The strain along [0001] under uniaxial stress is sought at which MgSnAs2 (R3m) has a volume per atom of 28.24 Å³, to within 0.05 Å³. The volume per atom is calculated with MACE-MPA-0 using MACE. Runs can be performed at -3, -1.5, 0, +1.5 and +3 %, and at no other setting.

The first run, at 0 %, gives 28.69 Å³.

It is known that stretching a crystal usually gives it more volume. As the value was too high, the search moved to −3 %, and the result was 28.24 Å³. The run at −3 % gives 28.24 Å³, which meets the target of 28.24 Å³. The search took two runs.